### Looking through crystals that contain cadmium for the target Grüneisen parameter

Task: among 12 crystals that contain cadmium, locate one whose Grüneisen parameter lies within 0.040 of 0.799. Each candidate gets its own PET-OMAD-S calculation in UPET 0.3.1.

Earlier calculations give the shear modulus for each candidate, listed in the table below.

```json
[
  {"candidate": "Zn2CdS3", "structure": "I-4m2", "shear modulus (GPa)": 26.9},
  {"candidate": "Cd4Te3S", "structure": "Cm", "shear modulus (GPa)": 13.5},
  {"candidate": "ZnCd2HgTe4", "structure": "P-4m2", "shear modulus (GPa)": 15.1},
  {"candidate": "MgCd2TeS2", "structure": "P3m1", "shear modulus (GPa)": 14.8},
  {"candidate": "ZnCdC2O6", "structure": "R-3", "shear modulus (GPa)": 43.1},
  {"candidate": "ZnCd3Te4", "structure": "P-4m2", "shear modulus (GPa)": 15.6},
  {"candidate": "LiMgCdPd", "structure": "F-43m", "shear modulus (GPa)": 24.6},
  {"candidate": "CdSiAsP", "structure": "I2_12_12_1", "shear modulus (GPa)": 33.5},
  {"candidate": "ZnCdSeS", "structure": "R3m", "shear modulus (GPa)": 21.9},
  {"candidate": "CdP4", "structure": "P2_1/c", "shear modulus (GPa)": 22.7},
  {"candidate": "Ca2Mg3CdSb4", "structure": "Cm", "shear modulus (GPa)": 25.3},
  {"candidate": "Be2CdS3", "structure": "I-4m2", "shear modulus (GPa)": 38.2}
]
```

Within crystals that contain cadmium, earlier results show that a higher shear modulus mostly means a larger Grüneisen parameter. The search relies on this rule for these crystals only. ZnCdC2O6 goes first, with a Grüneisen parameter of 1.240. Too high. We pick CdSiAsP with a lower shear modulus of 33.5 GPa and obtain 0.786. This crystal is the one the search looks for, so it stops here.